# Among crystals that contain indium, one with the right formation energy

The goal is a crystal with a formation energy of −2.47 eV/atom, within 0.08 eV/atom, from a pool of 10 crystals that contain indium. Calculations with PBE, run in Quantum ESPRESSO, check the candidates one by one. Each candidate's volume per atom has been calculated before. The values are as follows.

| candidate | volume per atom (Å³) |
|---|---|
| AlIn2AsN4 (Pm) | 14.649 |
| Mg5In (R32) | 22.983 |
| In2PN (R3m) | 21.054 |
| InAlSb2 (Cm) | 25.984 |
| YScIn2N4 (P3m1) | 16.130 |
| In2Ag (P-3m1) | 23.391 |
| ScInO3 (P6_3/mmc) | 13.136 |
| Hf2InS3 (P-3m1) | 22.130 |
| ZnInPt6 (P4/mmm) | 15.816 |
| LiInF2 (P4/mmm) | 17.169 |

The search is guided by earlier results for crystals that contain indium, in which a larger volume per atom usually came with a higher formation energy.

We begin with YScIn2N4. Its formation energy comes out as −0.76 eV/atom.

The result lies above the target. We move to a crystal with a smaller volume per atom, ScInO3 (13.136 Å³), and get −2.47 eV/atom.

This time the value, −2.47 eV/atom for ScInO3, lies within tolerance, so the search stops after two runs.